Finding the biaxial strain in the (10-10) plane that gives SrGaGeH (P3m1) a chosen in-plane stress

For SrGaGeH (P3m1), the in-plane stress should reach 1.215 GPa, within 0.200 GPa. The task is to find the biaxial strain in the (10-10) plane at which this happens. Each run is an r2SCAN calculation in GPAW 26.7.0. Results can be computed for -2, -1, +1 and +2 %, but not for any other setting.

The search begins at -2 %. Here the result is -2.468 GPa. So far the result is too low. Since more stretching needs more tensile stress, the next setting should be -1 %. The run with -1 % gives -1.183 GPa. I drew a straight line through the last two results. It meets the target at about +0.9 %. The nearest setting is +1 %, which gives 1.088 GPa. The result matches 1.215 GPa within the tolerance. So the search stops after three runs.